Which of 12 crystals with the half-Heusler structure has an entropy at 298 K of 22.1 J/(K·mol of atoms), within 0.5 J/(K·mol of atoms)? We calculate the entropy at 298 K one candidate at a time with PET-OMAD-S in UPET 0.3.1.

For each candidate, the mean nearest-neighbour distance is known from earlier calculations:

```
candidate	mean nearest-neighbour distance (Å)
LiHgP	2.62
LuNiSb	2.69
LiTlGe	2.78
YNiBi	2.77
LiAlSn	2.76
MgAuSb	2.79
LuPtSb	2.80
TiNiSi	2.39
LuPdSb	2.79
HfNiGe	2.51
PtIrSi	2.43
VRuSi	2.45
```

Among crystals with the half-Heusler structure, mean nearest-neighbour distance and entropy at 298 K mostly rise together: a larger mean nearest-neighbour distance tends to mean a higher entropy at 298 K. This guides our choice. For LiAlSn, the first candidate, the entropy at 298 K is 30.6 J/(K·mol of atoms). The value is above the target. We move to a smaller mean nearest-neighbour distance and try LiHgP (2.62 Å), which gives 35.0 J/(K·mol of atoms). LiHgP does not follow the rule of thumb and lands further off. The mean nearest-neighbour distance is not the whole story. We go on. Since the result is too high, the next candidate has a smaller mean nearest-neighbour distance: TiNiSi, at 2.39 Å, giving 21.8 J/(K·mol of atoms). This crystal fits, and the search is done after three runs.